# Finding a target electron affinity among sheets that contain selenium

My aim was to find a crystal among 13 sheets that contain selenium with an electron affinity of 4.7 eV, allowing a deviation of 0.1 eV. Each candidate was calculated separately with r2SCAN in the unnamed code. From earlier calculations, I already knew the band gap of each candidate. These values are listed here:

```
candidate      band gap (eV)
Zr2SeS3                  1.2
Al6Se5S                  2.3
Hf2SeS3                  1.3
Ti2PtSe3S3               0.4
ZrSe3                    1.0
SnTeSe                   0.4
Bi2Se2O                  1.1
HfSe2                    1.0
Bi5SbTe2Se7              1.0
HfSe3                    0.8
Hf3SeS5                  1.4
Al7GaTe2Se2S4            1.8
AlGaIn2Se4               1.8
```

I chose the next candidate based on earlier results for sheets that contain selenium, where a larger band gap usually comes with a smaller electron affinity. My first calculation was for SnTeSe, with a result of 5.2 eV. Because the result was too high, I looked for a larger band gap and chose HfSe3 at 0.8 eV. I got 4.8 eV. So this is the crystal I was searching for, and I stopped at this point.